Selecting one of the crystals that contain magnesium by its shear modulus

Target: a shear modulus of 19.2 GPa, within 2.0 GPa, among 10 crystals that contain magnesium. Method: PBEsol in the unnamed plane-wave code, one candidate per run. The formation energy of each candidate is known from earlier calculations and is listed in the table below.

\begin{tabular}{lrr}
\hline
candidate & structure & formation energy (eV/atom) \\
\hline
MgSe & rock salt & -1.2636 \\
MgZnF4 & I4\_1md & -2.9146 \\
MgZn5Se6 & Pmm2 & -0.7526 \\
Mg2HfTiO6 & P4/mmm & -2.5856 \\
NaMgF3 & Cmcm & -3.2052 \\
MgZnAlCuTe4 & I-4 & -0.4372 \\
MgZnCd2Te4 & Pm & -0.4826 \\
Mg5Te4S & I-4m2 & -0.9205 \\
MgGa2TeSe3 & P1 & -0.6733 \\
MgPbO3 & R3c & -1.6646 \\
\hline
\end{tabular}

A guide for the search comes from earlier results for crystals that contain magnesium. Within this group, a higher formation energy mostly goes with a lower shear modulus.

Mg2HfTiO6 is calculated first, and its shear modulus is 83.1 GPa. Because the last result exceeds the target, MgZnAlCuTe4 is taken next for its higher formation energy of -0.4372 eV/atom. Its result is 19.9 GPa. This value satisfies the tolerance, and the search among the crystals stops with this one.